Among 11 films that contain silicon, a crystal is sought whose ionisation energy is 5.977 eV, to within 0.100 eV. For this purpose the ionisation energy is calculated candidate by candidate with HSE06@PBE using GPAW. The crystal structures had been relaxed beforehand with PBEsol. From earlier calculations, the band gap is known for each of the candidates. The table below gives these values.

| candidate | crystal structure | film | band gap (eV) |
|---|---|---|---|
| SiO2(100) | I4_1/amd | 7.0 Å | 6.348 |
| BaSiN2(001) | Cmce | 11.3 Å | 3.074 |
| SiGe(0001) | R-3m | 19.2 Å, H-capped | 1.383 |
| Si3Cl(0001) | – | 10 Å, H-capped, Cl at the surface | 1.354 |
| Si2Sn(11-20) | P3m1 | 6.2 Å, H-capped | 2.062 |
| MgSiP2(110) | I-42d | 4.1 Å | 2.023 |
| SiGeN2O(001) | P2_1 | 14.4 Å | 4.230 |
| ZrSiN2F2(010) | – | 7 Å, F at the surface | 4.066 |
| MgSiN2(11-20) | R3m | 4.6 Å | 2.569 |
| ZnSiS3(010) | Cc | 16.7 Å | 2.752 |
| GeSiC2(11-20) | R3m | 4.7 Å, H-capped | 3.782 |

The choice is guided by a trend seen in earlier results for films that contain silicon: among them, a larger band gap mostly goes with a higher ionisation energy. The first candidate is SiGe(0001), for which an ionisation energy of 4.823 eV is obtained. Since the value falls short of the target, a candidate with a larger band gap is chosen, namely MgSiN2(11-20) (2.569 eV). The calculation yields 5.954 eV. For MgSiN2(11-20), a value of 5.954 eV is found, which lies within the tolerance, and the search ends after two runs.